Here we look for a crystal with an elastic constant C44 of 22.0 GPa, within 2.0 GPa, among 13 crystals that contain aluminium. One candidate at a time is calculated with SevenNet-l3i5 using SevenNet 0.13.0.

The table below collects the volume per atom for all candidates, known from earlier calculations.

```
candidate,volume per atom (Å³)
Al4CuRh (I422),15.2
Al2Cu2Rh (R3m),13.8
GaAlN2 (P3m1),11.2
ScAlO3 (R3),10.6
Ta2Al3Pt (P6_3/mmc),15.7
Nb2AlCo7Mo3 (R3m),12.9
Al2SnC2 (P-3m1),13.5
Al3Co2Cu3 (P-6m2),13.1
Al3Cu3Ru2 (P-6m2),14.7
Mg3AlGaO6 (R3m),11.1
Al4Sb2AsP (R3m),26.0
Ta3Nb3AlPt (R3),17.6
Al3As2P (P3m1),22.5
```

Among crystals that contain aluminium, those with a larger volume per atom have mostly shown a lower elastic constant C44 in earlier results. That rule guides the choice here.

1. First on the list is Ta3Nb3AlPt, which gives an elastic constant C44 of 56.9 GPa.
2. The value lies above the target. A crystal with a larger volume per atom is therefore next: Al3As2P, whose volume per atom is 22.5 Å³. It gives 29.7 GPa.
3. That is too high, so next is a crystal with a larger volume per atom: Al4Sb2AsP, at 26.0 Å³. It gives 23.2 GPa.

This crystal matches the target, which ends the search after three runs.